Search among crystals that contain selenium for a target minimum direct gap

The aim was to find, among 10 crystals that contain selenium, one whose minimum direct gap is 3.5 eV to within 0.1 eV. I used HSE06 in VASP and calculated one candidate at a time. All calculations start from structures that I relaxed earlier with PBE.

For all candidates, the mean atomic mass was known beforehand. It is listed here.

| candidate | structure | mean atomic mass (u) |
|---|---|---|
| NaBiTeSe | R3m | 109.6 |
| SnPb4Te2Se3 | Cm | 144.0 |
| Rb5CuSe3 | P-62m | 80.9 |
| ZnIn2Se4 | I-42m | 87.3 |
| KNbCu2Se4 | Ama2 | 71.9 |
| Pb4SeS3 | Cmmm | 125.5 |
| ZnCdTeSe | I2_12_12_1 | 96.1 |
| InCuSe2 | P-4m2 | 84.1 |
| Cd3Te2Se | P3m1 | 111.9 |
| Li2Al2TeSe3 | C2 | 54.0 |

I relied on a trend seen in earlier results for crystals that contain selenium: where the mean atomic mass is higher, the minimum direct gap mostly falls.

My first calculation was for ZnIn2Se4. The result is 1.7 eV. Since the result is too low, the next candidate has a lower mean atomic mass. I chose Li2Al2TeSe3 (54.0 u), which gives 3.5 eV. This crystal is the one I was looking for.